Which of 10 crystals that contain sulfur has an elastic constant C11 of 76.7 GPa, to within 5.0 GPa? To answer this, the elastic constant C11 is calculated candidate by candidate with MACE-MPA-0, using MACE.

The starting point is the volume per atom of the candidates, taken from earlier calculations and given in the following table.

```json
[
  {"candidate": "LiCdAgSiS4", "structure": "I-4", "volume per atom (Å³)": 22.01},
  {"candidate": "Sc2CuAgS4", "structure": "I-4", "volume per atom (Å³)": 22.96},
  {"candidate": "Hg4TeSe2S", "structure": "P3m1", "volume per atom (Å³)": 31.54},
  {"candidate": "SrCaTeS", "structure": "R3m", "volume per atom (Å³)": 30.15},
  {"candidate": "SrRuSO2", "structure": "P4/mmm", "volume per atom (Å³)": 16.15},
  {"candidate": "Be3CdTe2S2", "structure": "R3m", "volume per atom (Å³)": 21.71},
  {"candidate": "Al2CS", "structure": "P-4m2", "volume per atom (Å³)": 15.30},
  {"candidate": "MgZn4SeS4", "structure": "R3m", "volume per atom (Å³)": 21.54},
  {"candidate": "ScBiSO2", "structure": "I4mm", "volume per atom (Å³)": 15.90},
  {"candidate": "LiLu4AlS8", "structure": "F-43m", "volume per atom (Å³)": 22.98}
]
```

The choice of candidate follows a trend seen in earlier results for crystals that contain sulfur: where the volume per atom is larger, the elastic constant C11 is mostly lower. The first candidate is Hg4TeSe2S, for which the elastic constant C11 comes out as 58.2 GPa. Because the last result is too low, we move to SrCaTeS, whose volume per atom of 30.15 Å³ is smaller. The calculation yields 74.5 GPa. The crystal therefore matches the target within the tolerance and is the one the search was looking for.